# Which biaxial strain in the (010) plane gives Al2Ga3InN6 (Cm) the wanted mean nearest-neighbour distance

The goal is the biaxial strain in the (010) plane that brings the mean nearest-neighbour distance of Al2Ga3InN6 (Cm) to 1.8990 Å, with a tolerance of 0.0030 Å. The runs use PBEsol in VASP. For this question, the workflow performs runs at -3, -1.5, 0, +1.5 and +3 % and at no intermediate setting.

Starting at 0 %, the calculation gives 1.9266 Å. Because stretching a crystal usually moves its atoms apart, a result that is too high points to -1.5 % as the next setting. That run gives 1.9129 Å. A straight line through the two latest results meets the target near -3.0 %, so the next run uses -3 % and returns 1.9007 Å. With the result inside the tolerance around the target of 1.8990 Å, the search finishes after three runs.